We look for an effective electron mass of 0.34 mₑ, within 0.02 mₑ, among 8 crystals that contain phosphorus. Each candidate gets its own revTPSS calculation in VASP. These calculations start from structures already relaxed with r2SCAN. For each candidate, the minimum direct gap is known from earlier calculations. The table shows these values.

```
candidate    structure  minimum direct gap (eV)
Lu2BeP2S         P-6m2                     1.42
Al7Sb2As2P3        R3m                     0.92
AlIn2SbP2        I-4m2                     0.51
AgPO3              R-3                     1.20
In3AsP2           Imm2                     0.36
Y2BeP2S          P-6m2                     1.43
Si2PN3            P2_1                     2.45
Ge2PN3            P2_1                     1.57
```

Earlier work on crystals that contain phosphorus links minimum direct gap to effective electron mass. A larger minimum direct gap mostly comes with a larger effective electron mass. The choice of candidates follows this.

First comes AgPO3. The calculated effective electron mass is 0.39 mₑ. Above target. We move to a smaller minimum direct gap and calculate Al7Sb2As2P3, at 0.92 eV. This gives 0.33 mₑ. The result matches the target within the tolerance. The search ends with this crystal after two runs.